# The formation energy across crystals that contain germanium and the search for a match

Our target is a formation energy of −2.038 eV/atom, within 0.080 eV/atom, among 10 crystals that contain germanium. Candidates are calculated one at a time with PBE+U in VASP. We start from the mean atomic mass, known in advance for all candidates:

```
candidate   structure  mean atomic mass (u)
Sr2Fe2GeO7       P2_1                    39
MnCdGeO5         C2/c                    40
EuAl7Ge3         R-3c                    51
K2FeGe2O6      C222_1                    34
Na2CrGeO5    P2_12_12                    28
FeAgGeO4       P6_222                    43
CaV2GeO6           Cc                    31
Cd2CoGe2O7    P-42_1m                    45
GdAuGe3          Cmmm                   114
EuMg3Ge3         Cmcm                    63
```

Among crystals that contain germanium, a higher mean atomic mass has mostly gone together with a higher formation energy in earlier results. This trend guides which candidate we try next.

First in line is GdAuGe3. Its formation energy is −0.326 eV/atom. The value lies above the target, so we move to EuMg3Ge3, whose lower mean atomic mass of 63 u should help. It gives −0.383 eV/atom. The result exceeds the target, which points to a lower mean atomic mass. We therefore take Na2CrGeO5 (28 u) and obtain −2.061 eV/atom. This is close enough to −2.038 eV/atom to satisfy the tolerance, and we take this crystal as the result.